### Setting the biaxial strain in the (001) plane to match a wanted strain normal to the plane for Cu2B2SeS3 (C2)

At what biaxial strain in the (001) plane does Cu2B2SeS3 (C2) reach a strain normal to the plane of 1.616 %, to within 0.200 %? To find out, we run r2SCAN calculations in the unnamed code at several settings. Calculations are possible at -2, -1, +1 and +2 %, and at no other settings.

We start at +1 % and get −0.741 %.

Running −1 % next gives 0.775 %. This setting was chosen because the value was too low and a crystal that is stretched in a plane usually gets thinner across it.

Drawing a straight line through the last two points puts the target near −2.1 %. We run at −2 %, the closest setting we can use, and get 1.582 %.

This is within the tolerance of the target, so the search stops here.